This section describes a search for the biaxial strain in the (0001) plane that brings the volume per atom of Ge2As2Te5 (P-3m1) to 28.108 Å³, within 0.040 Å³. All runs use rev-vdW-DF2 in CP2K. Runs can be carried out at -1.2, 0, +1.2 and +2.4 % only.

At +2.4 %, the starting point, the calculation returns 28.995 Å³. The present value is too high. As stretching a crystal usually gives it more volume, the appropriate next setting is +1.2 %. The calculation at this setting gives 28.701 Å³.

On a linear estimate from the last two runs, the target lies near -1.2 %. The closest setting available is -1.2 %, and the result there is 28.135 Å³. As this lies within the tolerance, the search terminates here.